In this exercise, we look for the strain along [0001] under uniaxial stress at which ScInN2 (R-3m) has a minimum direct gap of 2.539 eV, to within 0.006 eV. The calculations use PBEsol in VASP. Keep in mind that runs exist for -0.8, 0, +0.8 and +1.6 % only.

Starting at 0 %, we obtain 2.520 eV.

Too low so far. Since one run says nothing about the direction, we add a run at +1.6 %. It gives 2.379 eV.

Going this way made things worse. On the other side, at −0.8 %, the result is 2.536 eV.

This is within the tolerance, so the search ends here.